A target ionisation energy among films that contain carbon

Which of 9 films that contain carbon has an ionisation energy of 5.00 eV, within 0.04 eV? The ionisation energy is calculated for one candidate at a time with PBE in VASP.

The table lists the mean nearest-neighbour distance of each candidate, taken from earlier calculations.

| candidate | crystal structure | film | mean nearest-neighbour distance (Å) |
|---|---|---|---|
| Ag2CO3(001) | P2_1/m | 10.0 Å | 1.58 |
| Si2SnC3(100) | Imm2 | 6.5 Å | 1.87 |
| SiSnC2(110) | I-42d | 6.7 Å | 1.91 |
| PbCO3(010) | Pnma | 5.2 Å | 1.51 |
| BaCO3(11-20) | R3m | 5.4 Å | 1.58 |
| Li2CN2(100) | I4/mmm | 7.4 Å | 1.55 |
| HfC(0001) | P6_3/mmc | 9.3 Å | 2.22 |
| NaLiC2(100) | Imm2 | 6.1 Å | 1.81 |
| CsCSN(100) | – | 8 Å, S at the surface | 1.81 |

Earlier results for films that contain carbon show that those with a larger mean nearest-neighbour distance mostly have a lower ionisation energy. This guides the choice.

The search starts with Ag2CO3(001), which yields 6.06 eV. Since the value exceeds the target, we pick Si2SnC3(100), with a larger mean nearest-neighbour distance of 1.87 Å. Its result is 5.13 eV. By a linear estimate, the target corresponds to a mean nearest-neighbour distance of about 1.91 Å. The next candidate is SiSnC2(110), nearest at 1.91 Å, which gives 4.99 eV. This is the crystal the search was looking for. It took three runs.